The aim was to find the biaxial strain in the (001) plane at which CoSi2 (fluorite) attained a volume per atom of 12.796 Å³ within 0.020 Å³. Calculations were performed with PW91 in Quantum ESPRESSO 7.5. Only the settings -1.2, 0, +1.2 and +2.4 % were available for the calculations.

We started at 0 % and obtained 12.845 Å³. The next step followed from the fact that stretching a crystal usually gives it more volume. Given that the value so far was too high, -1.2 % was evaluated and produced 12.740 Å³. No setting satisfied the tolerance. The target of 12.796 Å³ fell between the results for -1.2 % and 0 %, which are neighbours among the available settings. 0 % gave the nearest value, 12.845 Å³. A straight-line interpolation between the two results reached the target at about -0.6 %.